### Screening films that contain strontium by ionisation energy

Goal: find, among 11 films that contain strontium, a crystal whose ionisation energy is within 0.1 eV of 4.1 eV. The ionisation energy of each candidate is calculated separately with r2SCAN in GPAW 26.7.0.

The candidates and their band gaps, as obtained in earlier calculations, are as follows.

| candidate | crystal structure | film | band gap (eV) |
|---|---|---|---|
| SrZrO2(11-20) | R3m | 5.5 Å | 0.17 |
| SrCaPCl(110) | P4/mmm | 12.1 Å | 1.07 |
| Sr2PdO3(001) | Immm | 19.1 Å | 0.57 |
| SrCaOsH6(110) | F-43m | 10.4 Å | 2.31 |
| SrH2(001) | Pnma | 14.4 Å | 3.57 |
| SrSO3(010) | P2_1/m | 5.3 Å | 4.72 |
| Sr4CoCuN4(100) | C2/m | 12.4 Å | 0.19 |
| SrBrF(100) | P4/nmm | 6.3 Å | 4.42 |
| SrS(001) | rock salt | 17.9 Å | 2.94 |
| Sr2Au2AsP(11-20) | P-6m2 | 8.8 Å | 0.70 |
| BaSrO2(11-20) | P-6m2 | 9.1 Å | 1.27 |

The search draws on a trend seen earlier for films that contain strontium: a larger band gap mostly comes with a higher ionisation energy.

The first candidate is SrBrF(100), with an ionisation energy of 5.7 eV.

The result exceeds the target. Moving to a smaller band gap, we take SrCaOsH6(110) (2.31 eV), which gives 4.1 eV.

The search therefore ends: this is the crystal sought.